Question: at which pressure does the mean nearest-neighbour distance of GeSnS2O2 (Cmmm) reach 2.083 Å, within 0.004 Å? We answer this with revPBE+D3(BJ) calculations in CP2K 2026.2. The list of possible settings is fixed: 0, 4, 8, 12 and 16 GPa. Runs at other settings are not possible.

Starting point: 0 GPa. This gives 2.127 Å.

The last result is too high. The relevant physics is that pressure usually brings the atoms closer together. 8 GPa lies on the side this suggests. Its result is 2.084 Å. That is close enough to 2.083 Å. We stop after two runs.